Which of 9 crystals of three elements has an effective electron mass of 0.424 mₑ, within 0.010 mₑ? To answer this, we calculated the effective electron mass of the candidates one at a time, with PBEsol in SIESTA. Earlier calculations have already given the minimum direct gap for every candidate, and these values are collected in the following table.

| candidate | structure | minimum direct gap (eV) |
|---|---|---|
| NaMgSb | P4/nmm | 1.2 |
| LiSbTe2 | R-3m | 0.7 |
| In2BrN | R3m | 0.7 |
| Mg3Cd5O8 | Pm | 0.3 |
| LiGaO2 | R-3m | 4.0 |
| Mg4TeSe3 | P-43m | 2.1 |
| ZrHfO4 | I4_1/a | 4.2 |
| Ga3InP4 | R3m | 1.0 |
| Al5Sb2As3 | R3m | 0.6 |

For crystals of three elements, previous results indicate that the effective electron mass tends to be larger where the minimum direct gap is larger, and the choice of the next candidate followed this trend.

A first calculation, for LiSbTe2, yielded an effective electron mass of 0.141 mₑ. With the value below the target, we moved to Mg4TeSe3, whose minimum direct gap of 2.1 eV is larger, and found 0.203 mₑ. That was lower than wanted, so the search continued with LiGaO2, which has a larger minimum direct gap at 4.0 eV. Its result was 0.387 mₑ. The result was too low. We therefore chose a candidate with a larger minimum direct gap, ZrHfO4 with 4.2 eV, and obtained 0.785 mₑ. No crystal matching the target of 0.424 mₑ was found. According to the rule that steered the search and the values computed so far, the wanted crystal would have a minimum direct gap somewhere between 4.0 eV and 4.2 eV, and the untried candidates all lie outside this window. The result closest to it was LiGaO2's, at 0.387 mₑ, after four runs in all.